To find a mean nearest-neighbour distance of 1.969 Å, within 0.030 Å, among 10 crystals of three elements, we calculate the mean nearest-neighbour distance of single candidates in turn, with WC in Quantum ESPRESSO. We start from the mean atomic mass of the candidates, known in advance and given in the following table.

| candidate | structure | mean atomic mass (u) |
|---|---|---|
| KGaIn2 | F-43m | 85 |
| VWN | P4/nmm | 83 |
| Sr3BiN | Pm-3m | 97 |
| TaNbC2 | P-6 | 74 |
| Zn3CdO4 | Amm2 | 47 |
| AgPd2Sn | P4/mmm | 110 |
| B2SbN | P-4m2 | 39 |
| PdCu3N | Pm-3m | 62 |
| LuInN2 | P4/mmm | 79 |
| ZrTiO4 | P-4m2 | 34 |

A useful guide comes from earlier results for crystals of three elements. Those with a higher mean atomic mass mostly have a larger mean nearest-neighbour distance, so we pick candidates with this in mind.

First we calculate VWN and find 2.096 Å. This is too high, so we turn to a crystal with a lower mean atomic mass: LuInN2, whose mean atomic mass is 79 u. It gives 2.340 Å. For LuInN2, the result went the wrong way despite the rule of thumb. Clearly the mean atomic mass does not decide everything, and the search goes on. Since we are above the target, we choose a crystal with a lower mean atomic mass. PdCu3N, at 62 u, gives 2.072 Å. By a straight-line estimate, we want a mean atomic mass of about 55 u. The remaining candidate closest to this is Zn3CdO4, at 47 u, and it gives 1.980 Å. That is close enough to the target of 1.969 Å, so this crystal is our answer.